## Which of the sheets that contain tellurium has the energy above the bulk we want

Calculations with r2SCAN+rVV10 in VASP, made one candidate at a time, are used to find which of 9 sheets that contain tellurium reaches an energy above the bulk of 0.308 J/m², within 0.007 J/m².

The mean nearest-neighbour distance of every candidate is known from earlier calculations and is listed here.

```
candidate           form  mean nearest-neighbour distance (Å)
PbSb2Te4        2 layers                               3.0866
SnBiSbTe4       2 layers                               3.0550
Bi2Te3      single layer                               3.0968
W2TeS3          2 layers                               2.4530
SnPbTe2         2 layers                               2.9493
ReTeS       single layer                               2.5017
Sn2TeSe     single layer                               2.7923
Sb4Te2Se3S      2 layers                               2.8421
BiTeI       single layer                               3.1163
```

For sheets that contain tellurium, past results indicate that the mean nearest-neighbour distance and the energy above the bulk tend to move in opposite directions. A larger mean nearest-neighbour distance therefore points to a lower energy above the bulk, which informs the next choice. Beginning with Sn2TeSe, we obtain an energy above the bulk of 0.465 J/m². The last result is too high. Going to a larger mean nearest-neighbour distance means Bi2Te3, with 3.0968 Å, and its result is 0.295 J/m². A straight line through the last two points suggests a mean nearest-neighbour distance near 3.0735 Å. Of those left, PbSb2Te4 (3.0866 Å) comes closest, and yields 0.310 J/m². This crystal is the one the search set out to find.